For ZnHgPI (Pmm2), the volume per atom depends on biaxial strain in the (001) plane. The aim is a value of 27.83 Å³, within 0.05 Å³. The calculations are done with PET-OMAD-S in UPET 0.3.1. The settings at which a calculation may be performed are restricted to -2, -1, 0, +1 and +2 %.

Start at 0 %. The result is 27.97 Å³.

So far the result was too high. It is known that stretching a crystal usually gives it more volume. That pointed to -1 % as the next setting. The run gave 27.70 Å³.

The available settings cannot reach 27.83 Å³. The target lies between the results of the neighbours -1 % and 0 %. Each result is outside the tolerance. The nearer one belongs to -1 %: 27.70 Å³. On a straight line, the target would be reached at about -0.5 %.